### Selection of a crystal with a chosen lattice parameter a from crystals with the fluorite structure

Which of 9 crystals with the fluorite structure has a lattice parameter a of 6.2209 Å, within 0.0600 Å? The lattice parameter a is calculated with r2SCAN+rVV10 in VASP, one candidate at a time. Known values of mean atomic mass for the candidates are listed below.

```
candidate,mean atomic mass (u)
SnO2,50.2
NiTe2,104.6
EuO2,61.3
WS2,82.7
CdF2,50.1
MoS2,53.4
HfO2,70.2
PbF2,81.7
PbSe2,121.7
```

Among crystals with the fluorite structure, a higher mean atomic mass has mostly gone with a larger lattice parameter a in earlier results. The choice of candidates follows this.

1. Starting with EuO2, the result is 5.4116 Å.
2. The value lies below the target. Next comes NiTe2, which has a higher mean atomic mass, namely 104.6 u, and gives 6.5214 Å.
3. The value lies above the target. Next comes WS2, which has a lower mean atomic mass, namely 82.7 u, and gives 5.8512 Å.

The search ends without a match. From the results so far and the rule guiding the search, the wanted crystal should have a mean atomic mass between 82.7 u and 104.6 u. None of the untried candidates falls in that interval. The closest result was that of NiTe2, at 6.5214 Å.